We search 9 films with (11-20) faces that contain nitrogen for a crystal with an electron affinity of 2.796 eV, accepting deviations up to 0.080 eV. Each candidate is calculated separately with r2SCAN in VASP. As a preliminary step, the crystal structures had been relaxed with PBEsol, and these structures were then used unchanged. Earlier calculations provide the band gap for every candidate, and these values are collected in the table below.

```
candidate        crystal structure                   film  band gap (eV)
NaSnN(11-20)                P6_3mc                  6.6 Å          0.914
In2PN(11-20)                   R3m                  5.7 Å          0.639
AlBN2(11-20)                  P3m1                  8.6 Å          3.131
B3PN2(11-20)                  P3m1                  5.5 Å          1.351
InN(11-20)                wurtzite                  7.1 Å          0.753
MgSiN2(11-20)                 P3m1                  6.2 Å          2.298
AlN(11-20)                wurtzite                  9.3 Å          3.566
YScIn2N4(11-20)                  –  7 Å, Y at the surface          1.483
AlInSbN(11-20)                P3m1                  3.9 Å          1.874
```

Since earlier results for films with (11-20) faces that contain nitrogen show a smaller electron affinity mostly accompanying a larger band gap, this relation serves as a guide in the search.

1. As the first candidate we take AlBN2(11-20). Its electron affinity comes out at 2.165 eV.
2. To raise the value toward the target, a crystal with a smaller band gap is chosen next: MgSiN2(11-20), at 2.298 eV, which gives 2.832 eV.

With this value inside the tolerance, the crystal sought has been found, and the search ends after two runs.